The aim was to find the strain along [100] under uniaxial stress that brings the mean nearest-neighbour distance of Al7Ni (Cmmm) to 2.6147 Å, within 0.0010 Å. I calculated it with PBE in SIESTA. The answer has to come from runs at -3, -2, -1 and 0 %, as I cannot run at any other setting.

I started at 0 %, which gives 2.6302 Å.

So far the value is too high. Since stretching a crystal usually moves its atoms apart, I moved to -1 %, which gives 2.6223 Å.

A straight line through the last two runs reaches the target at about -2.0 %. The nearest setting available is -2 %, which gives 2.6152 Å.

This is within the tolerance, so I ended the search here.